This workflow looks for the biaxial strain in the (001) plane that brings the density of Ti2C (Fd-3m) to 4.49 g/cm³, with a tolerance of 0.01 g/cm³. The calculations use PET-OMat-S in UPET. Runs are available only at the following settings: -1.5, 0, +1.5 and +3 %.

The starting point is +3 %, and the result there is 4.37 g/cm³. A result that is too low can be corrected with a known relation, namely that stretching a crystal usually lowers its density. Following it, the search continues at 0 %, which gives 4.44 g/cm³. From the last two runs, a linear estimate puts the target at about -2.1 %. The run is made at -1.5 %, the nearest available setting, and gives 4.49 g/cm³. With this result inside the tolerance, the workflow stops, having used three runs in total.